Among 8 crystals of space group P4/mmm, I searched for one with a net spin moment per atom of 0.45 μB, within 0.02 μB. The calculations used r2SCAN in VASP, one candidate per run. The geometries come from an earlier relaxation with PBE. That is not the method behind the values here.

Here is the density of states near the Fermi level of each candidate, taken from earlier calculations.

```
candidate  DOS within 0.2 eV of the Fermi level (states/eV per atom)
Mn6GaInC2                                                      0.545
FeCu3                                                          0.535
MnAlNi6                                                        0.549
Ba2MnNiO6                                                      0.728
Ba3NiP2O                                                       0.186
CoMo3                                                          0.730
Sr2NbRuO6                                                      0.189
TiCrN2                                                         0.308
```

The choice was guided by earlier results for crystals of space group P4/mmm. In those, a higher density of states near the Fermi level mostly came with a larger net spin moment per atom.

1. MnAlNi6 came first. Its net spin moment per atom is 0.81 μB.
2. The result is above the target. I moved to a crystal with a lower density of states near the Fermi level, TiCrN2 with 0.308 states/eV per atom. It comes out at 0.64 μB.
3. Too high, so I picked Sr2NbRuO6, whose density of states near the Fermi level is lower at 0.189 states/eV per atom. Its result is 0.12 μB.

The short answer is that the search found nothing. In total it took three runs. Based on what we computed and on the search rule, the density of states near the Fermi level we need lies between 0.189 states/eV per atom and 0.308 states/eV per atom. I went through the candidates we had not tried yet. None of them has a density of states near the Fermi level in that range. The best we got was 0.64 μB, for TiCrN2.